Using r2SCAN+D3(BJ)-ATM in the unnamed code, we look for the share of Se replaced by Te at which Mo3Se4 (R-3) reaches a lattice parameter a of 9.61 Å, allowing a deviation of 0.01 Å. We cannot choose the setting freely, because runs are possible only at 0, 3.12, 6.25 and 12.5 %.

The search begins at 6.25 %, where the value is 9.69 Å. That is too high, and a single run does not show which way to move, so a second run follows at 12.5 %. It gives 9.74 Å. That step went in the wrong direction. A run on the other side, at 3.12 %, yields 9.65 Å. We continue in the same direction to 0 %, since the last step did not go far enough, and obtain 9.61 Å. Since this lies within the tolerance, no further runs are needed. In total the search took four runs.